The task was to set the share of Au replaced by Co so that Au (fcc) had a mean nearest-neighbour distance of 2.82 Å, within 0.03 Å. Calculations with PBE in the unnamed code answered it. Runs were possible only at 0, 25, 50, 75 and 100 %.

We started at 75 %. The result was 2.62 Å. This was too low. With one run only, the direction was unknown. A run at 100 % gave 2.49 Å. We drew a straight line through the last two results. It hit the target near 37 %. We ran the closest setting, 25 %, and got 2.87 Å. One result at 25 % was on one side and one at 75 % on the other. We ran at 50 %, between them, and got 2.73 Å. We stopped here. The neighbours 25 % and 50 % gave results on either side of the target of 2.82 Å, but both fell outside the tolerance. The closer was 25 %, at 2.87 Å. Interpolating linearly between them gave roughly 34 %.

The runs were as follows, in order.

```
share replaced (%),mean nearest-neighbour distance (Å)
75,2.62
100,2.49
25,2.87
50,2.73
```